### Finding the strain along [11-20] under uniaxial stress that gives MnCo (R-3m) a target mean nearest-neighbour distance

At which strain along [11-20] under uniaxial stress does the mean nearest-neighbour distance of MnCo (R-3m) reach 2.425 Å, within 0.003 Å? Calculations with MACE-MPA-0 in MACE answer this. Calculations are available only at the following settings: -2, -1, 0, +1 and +2 %.

A first calculation at 0 % yields 2.475 Å. The value so far is too high. Since stretching a crystal usually moves its atoms apart, the next run moves to -1 %, which gives 2.451 Å.

From the last two runs, a linear estimate gives about -2.1 %. The closest available setting, -2 %, yields 2.426 Å. This lies within the tolerance of the target, so the search ends after three runs.